## Which of the crystals of space group P3m1 has the wanted volume per atom

The target is a volume per atom of 34.80 Å³, within 0.50 Å³. There are 10 crystals of space group P3m1 to choose from. Each is calculated in turn with r2SCAN+D3(BJ) in VASP.

The mean atomic mass is known for all candidates. It is listed below.

| candidate | mean atomic mass (u) |
|---|---|
| Hf2Se3S | 104.33 |
| TaPI | 112.94 |
| Hf2PtTe2Se4 | 124.79 |
| NbW2MoS8 | 67.75 |
| Pt4Se5S3 | 105.95 |
| GePbP2 | 85.44 |
| Bi5AsTe5Se4 | 138.25 |
| HgCdTe2 | 142.05 |
| Ti2TeSe2S | 68.89 |
| InB2SbN2 | 47.70 |

Among crystals of space group P3m1, a higher mean atomic mass mostly goes with a larger volume per atom. This follows from earlier results and guides the search.

1. First, Hf2PtTe2Se4 is calculated. The result is 25.37 Å³.
2. The value falls short of the target. HgCdTe2, whose mean atomic mass is higher at 142.05 u, is calculated next. It gives 34.83 Å³.

This crystal is the one we looked for. The search ends here.